The search covers 10 crystals of space group R3 that contain bromine for a lattice parameter a of 7.066 Å, within 0.020 Å. Each candidate is run separately with PBE+D3(BJ) in VASP 6.6.1.

Each candidate's mean atomic mass is known beforehand and listed below.

| candidate | mean atomic mass (u) |
|---|---|
| HfCdBr6 | 96 |
| Sc2Br3Cl3 | 54 |
| CdSnBr6 | 89 |
| BiSbBr6 | 101 |
| Sc2I3Br3 | 89 |
| ZnSnBr6 | 83 |
| SnPbBr6 | 101 |
| CdGeBr6 | 83 |
| Sc2Br3F3 | 48 |
| TiPbBr6 | 92 |

Earlier results for crystals of space group R3 that contain bromine show that a higher mean atomic mass mostly goes with a larger lattice parameter a, which guides the choice.

First up is Sc2I3Br3, at 6.920 Å. To go up, the next choice is HfCdBr6, whose mean atomic mass of 96 u is higher. It gives 6.773 Å. Against the rule of thumb, HfCdBr6 lands further from the target. The mean atomic mass alone does not decide the result, and the search continues. Since the result falls short of the target, the next candidate is chosen with a higher mean atomic mass. This is BiSbBr6, with a mean atomic mass of 101 u, and its calculation yields 7.070 Å. With this result the search has found its crystal, after three runs.